Finding a crystal with a chosen maximum gap near the Fermi level among zinc-doped crystals that contain oxygen

Among 14 zinc-doped crystals that contain oxygen, I looked for one with a maximum gap near the Fermi level of 3.72 eV, within 0.10 eV. I calculated the maximum gap near the Fermi level with r2SCAN in the unnamed code, one candidate at a time.

The table below lists the change in volume per atom of each candidate, taken from earlier calculations.

| candidate | crystal structure | defect | change in volume (%) |
|---|---|---|---|
| LuAlGa2O6 | R3 | Zn-doped, cell of 40 atoms | 1.64 |
| LiO | P6_3/mmc | Zn-doped, cell of 72 atoms | 1.05 |
| Li2SiO3 | Cmc2_1 | Zn-doped, cell of 36 atoms | 3.49 |
| Sc2AlGaO6 | R3 | Zn-doped, cell of 40 atoms | 0.43 |
| TaInO4 | P2/c | Zn-doped, cell of 24 atoms | −1.48 |
| ScAlIn2O6 | R3 | Zn-doped, cell of 40 atoms | 1.39 |
| GeO2 | P3_121 | Zn-doped, cell of 27 atoms | 1.12 |
| AlGaIn2O6 | P-6m2 | Zn-doped, cell of 30 atoms | −1.50 |
| BiFeO3 | R3c | Zn-doped, cell of 30 atoms | −4.20 |
| Ag2SeO4 | Fddd | Zn-doped, cell of 28 atoms | −4.24 |
| LiAlO2 | P4_12_12 | Zn-doped, cell of 32 atoms | 3.13 |
| TiAl2O5 | Cmcm | Zn-doped, cell of 48 atoms | 1.25 |
| HfSiO4 | I4_1/amd | Zn-doped, cell of 48 atoms | 1.52 |
| SrTiO3 | I4/mcm | Zn-doped, cell of 40 atoms | 0.51 |

The choice of candidates follows earlier results for zinc-doped crystals that contain oxygen: there, those whose change in volume per atom is larger mostly have a maximum gap near the Fermi level that is larger as well. The search began with Zn-doped GeO2, which gave a maximum gap near the Fermi level of 3.25 eV. The value lies below the target, so I went on to Zn-doped LuAlGa2O6, whose change in volume per atom is larger (1.64 %). It gave 3.73 eV. This crystal is the one I was looking for, so the search ends here.